Finding a suitable Debye temperature among crystals of space group Pm-3m

We have 15 crystals of space group Pm-3m and want one with a Debye temperature of 321.02 K, within 20.00 K. The Debye temperature is calculated for one candidate at a time, with PBEsol using VASP.

Earlier calculations already give the mean nearest-neighbour distance of each candidate, as listed in the table below.

```json
[
  {"candidate": "Y3ScP4", "mean nearest-neighbour distance (Å)": 2.763},
  {"candidate": "Mg3GaP", "mean nearest-neighbour distance (Å)": 2.622},
  {"candidate": "Ca3ZnS4", "mean nearest-neighbour distance (Å)": 2.759},
  {"candidate": "AlCo3C", "mean nearest-neighbour distance (Å)": 1.992},
  {"candidate": "Mg8SiGe3", "mean nearest-neighbour distance (Å)": 2.746},
  {"candidate": "La3InN", "mean nearest-neighbour distance (Å)": 2.742},
  {"candidate": "Lu3InN", "mean nearest-neighbour distance (Å)": 2.500},
  {"candidate": "Y4SbP3", "mean nearest-neighbour distance (Å)": 2.874},
  {"candidate": "Ba3SnO", "mean nearest-neighbour distance (Å)": 2.917},
  {"candidate": "LaY3S4", "mean nearest-neighbour distance (Å)": 2.779},
  {"candidate": "TiCr3N4", "mean nearest-neighbour distance (Å)": 2.060},
  {"candidate": "CaMg3S4", "mean nearest-neighbour distance (Å)": 2.659},
  {"candidate": "ScRh3B", "mean nearest-neighbour distance (Å)": 2.205},
  {"candidate": "Rb3LiI4", "mean nearest-neighbour distance (Å)": 3.544},
  {"candidate": "CsRb3I4", "mean nearest-neighbour distance (Å)": 3.701}
]
```

In earlier results for crystals of space group Pm-3m, the mean nearest-neighbour distance and the Debye temperature have mostly moved in opposite directions, so that a larger mean nearest-neighbour distance usually means a lower Debye temperature. We follow this pattern when choosing the next candidate. We begin with Rb3LiI4. Its Debye temperature comes out as 119.24 K. That is too low, so the next candidate should have a smaller mean nearest-neighbour distance: Ba3SnO, at 2.917 Å. It gives 228.35 K. A straight line through the last two results puts the target at a mean nearest-neighbour distance of about 2.384 Å. Of the remaining candidates, Lu3InN comes nearest, with 2.500 Å, and gives 324.84 K. With this result the search ends: this crystal is the one that was looked for.